Which of 13 point defects in crystals that contain tantalum has a maximum gap near the Fermi level of 3.205 eV, within 0.090 eV, is determined by calculating the maximum gap near the Fermi level for one candidate at a time with PBE in VASP.

Values of distance to the site's neighbours from earlier calculations are available for all candidates. They are given below.

| candidate | crystal structure | defect | mean distance to neighbours (Å) |
|---|---|---|---|
| TaNbB2O8 | I-4m2 | Sn-doped, cell of 48 atoms | 2.147 |
| LiTaO3 | R3c | Zr-doped, cell of 40 atoms | 2.096 |
| Li2TaNbO6 | R3 | Zn-doped, cell of 40 atoms | 2.193 |
| Y3TaO7 | Cmcm | 16.7% Zr | 2.323 |
| Ba3Ta2CdO9 | P-3m1 | Hf-doped, cell of 30 atoms | 2.088 |
| K2TaNbO6 | P4mm | Ru-doped, cell of 40 atoms | 1.995 |
| LuTaO4 | C2/c | Sr-doped, cell of 24 atoms | 2.506 |
| NaLiTa2O6 | R3 | Mg-doped, cell of 40 atoms | 2.193 |
| TaAlO4 | I4_1md | Sn-doped, cell of 36 atoms | 2.093 |
| Ba2TaAlO6 | P4/mmm | Si-doped, cell of 40 atoms | 1.878 |
| YScTa2O8 | P2 | N-doped, cell of 24 atoms | 1.977 |
| LaYTa2O8 | P2 | N-doped, cell of 24 atoms | 1.961 |
| Ta2O5 | Cmmm | F-doped, cell of 28 atoms | 2.044 |

Among point defects in crystals that contain tantalum, a larger distance to the site's neighbours has mostly gone with a larger maximum gap near the Fermi level in earlier results. The choice of candidate is guided by this. Calculation of the first candidate, Sn-doped TaAlO4, yields 2.382 eV. A larger distance to the site's neighbours is sought because the last value is too low. The candidate Zn-doped Li2TaNbO6 (2.193 Å) is taken and gives 3.143 eV. With 3.143 eV, Zn-doped Li2TaNbO6 meets the target of 3.205 eV after two runs.